It was to be determined at which share of Pb replaced by Sn the lattice parameter b of Pb4Te2SeS (C2/m) comes to 7.54 Å within 0.01 Å. Calculations were performed with VASP at the PBEsol level. Only the settings 0, 37.5, 62.5, 87.5 and 100 % can be used for the runs.

The search was started at 0 %. The result was 7.61 Å.

A value above the target was obtained in the first run, which used a setting at one end of the range. The search is therefore continued on the one remaining side, with 62.5 %. The result is 7.49 Å.

A straight line through the last two runs reaches the target at about 36 %. The nearest available setting, 37.5 %, was used next and gave 7.55 Å.

The tolerance is met, and the search is concluded with three runs in total.